Goal: among 13 crystals that contain arsenic, find one with a maximum zone-centre phonon frequency without LO shift of 176.16 cm⁻¹ (tolerance 20.00 cm⁻¹). Each candidate is calculated separately in SevenNet at the SevenNet-l3i5 level.

Earlier calculations give the volume per atom of each candidate:

```json
[
  {"candidate": "BeGeAs2 (R3m)", "volume per atom (Å³)": 20.40},
  {"candidate": "Ta2NbAs2P (Pm)", "volume per atom (Å³)": 18.31},
  {"candidate": "WAs2 (I4/mcm)", "volume per atom (Å³)": 16.96},
  {"candidate": "CoCuSi2As2 (R3m)", "volume per atom (Å³)": 15.20},
  {"candidate": "Na3AsSe3 (R3c)", "volume per atom (Å³)": 26.48},
  {"candidate": "AlCuGeAs2 (Pmmm)", "volume per atom (Å³)": 20.75},
  {"candidate": "GaInAsP (R3m)", "volume per atom (Å³)": 25.13},
  {"candidate": "MnCrAs2 (Pmc2_1)", "volume per atom (Å³)": 14.65},
  {"candidate": "BaTaAsO2 (P4/mmm)", "volume per atom (Å³)": 17.94},
  {"candidate": "LiAg2AsO4 (I-42m)", "volume per atom (Å³)": 13.93},
  {"candidate": "AlGa5AsN5 (Cm)", "volume per atom (Å³)": 13.12},
  {"candidate": "ThAsSe (P4/nmm)", "volume per atom (Å³)": 24.50},
  {"candidate": "In6As5P (P3m1)", "volume per atom (Å³)": 29.12}
]
```

Among crystals that contain arsenic, a larger volume per atom mostly goes with a lower maximum zone-centre phonon frequency without LO shift, according to earlier results. The choice follows this.

1. Run 1 is Ta2NbAs2P. Result: 316.76 cm⁻¹.
2. Since the value is too high, a crystal with a larger volume per atom is chosen next. This is ThAsSe, with 24.50 Å³, and it gives 176.87 cm⁻¹.

That matches. Search done after two runs.